The aim was to find the biaxial strain in the (001) plane at which the in-plane stress of MgZnO2 (Cmmm) came to 0.90 GPa, within 0.20 GPa. The runs used PET-OMAD-S in UPET 0.3.1. Only a fixed set of settings was available for the simulations: -1.6, -0.8, +0.8 and +1.6 %.

Starting at −1.6 %, the calculation returned −1.85 GPa. With the current value too low, the search drew on a basic fact: more stretching needs more tensile stress. Following it, the next run was made at +0.8 % and gave 1.01 GPa. The value was within the tolerance of the target, which ended the search after two runs.